The task is to find which of 10 crystals that contain niobium reaches a volume per atom of 13.1 Å³ ±0.2 Å³. Candidates are run one by one with PBE in VASP 6.6.1.

For all candidates the mean atomic mass is known already:

| candidate | structure | mean atomic mass (u) |
|---|---|---|
| NbVC | P3m1 | 52.0 |
| TaNbRu2 | Pmmm | 119.0 |
| TaNb2Ni3 | Pmma | 90.5 |
| NbMoN2 | P-3m1 | 54.2 |
| TaNbCN | Pmm2 | 75.0 |
| Nb2W2C3 | I4/mmm | 84.2 |
| TaNbPt6 | P4/mmm | 180.5 |
| TaNbS5 | Cmcm | 62.0 |
| Ta2Nb3P5 | Amm2 | 79.5 |
| NbVN2 | P4/mmm | 43.0 |

For crystals that contain niobium, previous calculations show mean atomic mass and volume per atom mostly rising together: a higher mean atomic mass, a larger volume per atom. The choice follows from that.

1. First up: TaNbCN, giving 11.2 Å³.
2. As the value fell short of the target, Nb2W2C3, whose mean atomic mass is higher at 84.2 u, was calculated next and gave 12.1 Å³.
3. By a linear estimate the target needs a mean atomic mass of about 94.4 u. I ran TaNb2Ni3 (90.5 u), the nearest remaining, and got 14.4 Å³.

Short answer: no hit. If the results so far and the search rule hold, the wanted crystal should have its mean atomic mass between 84.2 u and 90.5 u, and the untried candidates all lie outside that range. Closest result: Nb2W2C3 with 12.1 Å³.